Goal: find the strain along [100] under uniaxial stress at which the volume per atom of BeO (P4_2/mnm) reaches 7.126 Å³, within 0.006 Å³. Calculations with r2SCAN-L in VASP are used to answer this. We can run at -3, -2, -1 and 0 %, with nothing in between.

A first run is made at 0 % and gives 7.161 Å³.

With the value too high and the fact that stretching a crystal usually gives it more volume, -2 % is the next setting to run. It yields 7.087 Å³.

The target should fall at about -0.9 %, going by a straight line through the last two runs. -1 % is the nearest available choice and gives 7.124 Å³.

Close enough to 7.126 Å³. Done after three runs.